For LuNi5 (P6/mmm), the question is which strain along [1-100] under uniaxial stress yields a density of 9.609 g/cm³, within 0.006 g/cm³. The answer is sought through PBE calculations performed with VASP. Calculations are available only at the following settings: -1, 0, +1 and +2 %.

At -1 %, the initial calculation yields 9.734 g/cm³. At this stage the result is too high. It is known that stretching a crystal usually lowers its density. The search therefore moves to 0 %, where the value is 9.694 g/cm³. The straight line through the previous two results meets the target at about +2.1 %. Taking the nearest available setting, +2 %, the value obtained is 9.607 g/cm³. The target is thereby reached within the tolerance, which ends the search after a total of three runs.